### Lattice parameter a of FePt (P4/mmm) as a function of pressure

Calculations with PBEsol in VASP 6.6.1 are used to find the pressure that brings the lattice parameter a of FePt (P4/mmm) to 3.1655 Å within 0.0010 Å. Calculations are available only at the following settings: 0, 1.5, 3 and 6 GPa.

The search begins at 0 GPa, which gives 3.1728 Å. At this stage the result is too high. It is known that pressure usually shortens the lattice parameters. The search therefore moves to 1.5 GPa, where the value is 3.1651 Å. This meets the tolerance, and the search is complete after two runs.